Question: which biaxial strain in the (0001) plane gives MgZn5O6 (R3) a density of 5.128 g/cm³, to within 0.010 g/cm³? Runs with VASP at the PBEsol level settle it. The possible settings are -2, -1, 0, +1 and +2 %, and no others.

Starting at 0 %, we obtain 5.219 g/cm³.

So far the result is too high, and stretching a crystal usually lowers its density. The search therefore moves to +2 %, with 5.130 g/cm³. The result is within tolerance, which ends the search after two runs.